**Target volume per atom for LaB6 (Pm-3m): search over pressure**

Using VASP 6.6.1 with PBEsol, we vary the pressure for LaB6 (Pm-3m) until its volume per atom comes to 9.681 Å³, within 0.020 Å³. The available runs cover 0, 2.5, 5, 7.5 and 10 GPa and no other settings.

At 0 GPa, the first result is 10.069 Å³.

Setting 5 GPa is tried next and gives 9.807 Å³. The choice follows from the last result being too high, since pressure lowers the volume per atom.

From the last two runs, a linear estimate gives 7.4 GPa. At 7.5 GPa, the closest available setting, the result is 9.687 Å³.

That meets the target of 9.681 Å³ within the tolerance. The search ends after three runs.

The table below lists all runs described above, in the order in which they were made.

```
pressure (GPa)  volume per atom (Å³)
0                             10.069
5                              9.807
7.5                            9.687
```